# Maximum zone-centre phonon frequency without LO shift search among crystals that contain indium

Task: find which of 8 crystals that contain indium has a maximum zone-centre phonon frequency without LO shift of 353.2 cm⁻¹, within 4.0 cm⁻¹. Maximum zone-centre phonon frequency without LO shift calculated one candidate at a time with PBE+D3(BJ) in SIESTA 5.4.2. From earlier calculations, volume per atom is already available for each candidate:

\begin{tabular}{lrr}
\hline
candidate & structure & volume per atom (Å³) \\
\hline
GaInSb2 & R3m & 32.4 \\
Ga2InAs3 & I-4m2 & 25.1 \\
GaIn4Sb3P2 & R3m & 30.2 \\
GaInP2 & R3m & 23.3 \\
GaInAs2 & R3m & 26.2 \\
AlInSbAs & R3m & 29.1 \\
AlIn2Sb3 & I-4m2 & 33.1 \\
GaInN2 & R3m & 13.8 \\
\hline
\end{tabular}

Previous results for crystals that contain indium: larger volume per atom, mostly lower maximum zone-centre phonon frequency without LO shift. Used to order the candidates.

Run 1, GaIn4Sb3P2: maximum zone-centre phonon frequency without LO shift 330.9 cm⁻¹. Below target, so smaller volume per atom next: AlInSbAs, volume per atom 29.1 Å³, gives 353.0 cm⁻¹. This crystal fits. No further candidates checked.